### Finding the pressure that gives Si3Ge3N8 (Pm) a chosen lattice parameter c

At which pressure does the lattice parameter c of Si3Ge3N8 (Pm) reach 7.833 Å, within 0.005 Å? We answer this with PBEsol calculations in the unnamed code. The calculations cover only the settings 0, 2, 4 and 6 GPa.

At 0 GPa, the starting point, the calculation yields 7.845 Å. So far the value is too high. Given that pressure usually shortens the lattice parameters, the search turns to 4 GPa, where the calculation yields 7.793 Å.

With the target enclosed by the runs at 0 GPa and 4 GPa, we choose 2 GPa in between. It yields 7.819 Å. The target 7.833 Å falls between the results for 0 GPa and 2 GPa, which neighbour each other among the settings. Since neither result lies within the tolerance, the search ends with 0 GPa as the closest setting, at 7.845 Å. A straight line between the two results reaches the target near 0.9 GPa.